Finding the pressure that gives VMoN2 (P4/mmm) a chosen lattice parameter c

The question here is at which pressure the lattice parameter c of VMoN2 (P4/mmm) reaches 4.2171 Å, within 0.0020 Å. We answer it with PBE calculations in SIESTA 5.4.2. The settings we can run are 0, 3, 6 and 9 GPa, and those are the only ones available to us.

At 0 GPa, our first calculation comes out at 4.2576 Å. Here the physics tells us where to go: pressure usually shortens the lattice parameters. Our value is too high, so we step to 3 GPa and get 4.2425 Å.

Putting a straight line through the last two results puts the target at roughly 8.0 GPa. The closest setting is 9 GPa, and there we get 4.2158 Å. The answer is 9 GPa, with 4.2158 Å. That makes three runs altogether.